**Reaching a set mean nearest-neighbour distance in CsCdF3 (cubic perovskite) by adjusting the biaxial strain in the (111) plane**

At which biaxial strain in the (111) plane does the mean nearest-neighbour distance of CsCdF3 (cubic perovskite) come to 2.483 Å, within 0.001 Å? Calculations with PBE in Quantum ESPRESSO 7.5 answer this. No values are stored for settings other than 0, +1, +2 and +3 %.

First, at 0 %: 2.468 Å. It is known that stretching a crystal usually moves its atoms apart. With the current value too low, the next setting is +1 %, and it gives 2.473 Å. A linear estimate from the previous two runs gives about +3.0 %. Next comes +3 %, the nearest available setting, with 2.483 Å. That result is close enough to 2.483 Å, and the search stops after three runs.